**Which of the crystals of space group Cm has the wanted Debye temperature**

We have 12 crystals of space group Cm. We want one whose Debye temperature is 257.3 K, give or take 10.0 K. Candidates are calculated one by one with PBE in VASP. The table shows the volume per atom for every candidate, taken from earlier calculations.

```
candidate   volume per atom (Å³)
Cs3KSe6                     38.9
GeSnS2                      23.3
Al3SbAsP                    24.7
Al4SbAs2P                   24.4
Al5GaAs4P2                  22.6
ScAlIn2N4                   14.3
Ga3SbAsP                    24.8
Si10GeSn                    21.8
In3SbAsP                    30.7
Al2InSb2As                  29.7
Ga4SbAsP2                   23.7
Sc2AlInN4                   11.2
```

For crystals of space group Cm, earlier results link volume per atom and Debye temperature. Where the volume per atom is larger, the Debye temperature is mostly lower. That steers the search.

First up is Sc2AlInN4, with a result of 705.8 K.

That is too high. So we pick a crystal with a larger volume per atom: In3SbAsP, whose volume per atom is 30.7 Å³. It gives 231.1 K.

A straight line through the last two results puts the target at a volume per atom of about 29.6 Å³. Of the candidates left, Al2InSb2As comes nearest, at 29.7 Å³, and it gave 264.1 K.

That matches 257.3 K. The search ends after three runs.